Our task is to locate the share of O replaced by S that brings the mean nearest-neighbour distance of WMoO4 (single layer) to 2.04 Å, within 0.02 Å, by means of revPBE calculations in SIESTA. Only the settings 0, 25, 50, 75 and 100 % may be used for runs. Intermediate values are not accessible.

We begin at 75 %, which yields 2.26 Å. This is too high. With a single run the direction is not yet known, so a second run is made at 25 %. It gives 2.10 Å.

A linear estimate from the last two results places the target near 6 %. We therefore run at 0 %, the nearest setting available, and obtain 2.04 Å. This value is close enough to 2.04 Å, and the search is complete after three runs.